### Locating the biaxial strain in the (100) plane at which AlBN2 (P-4m2) attains a given in-plane stress

Using VASP with PBE, we determine the biaxial strain in the (100) plane at which the in-plane stress of AlBN2 (P-4m2) comes to 11.9 GPa, allowing a tolerance of 1.0 GPa. Runs are limited to -2, -1, +1 and +2 %, and no intermediate settings are available.

The initial calculation at -1 % yields -6.7 GPa.

So far the value is too low. It is known that more stretching needs more tensile stress. The search therefore moves to +2 %, which gives 12.1 GPa. With this, the target of 11.9 GPa is met within the tolerance, and the search stops here.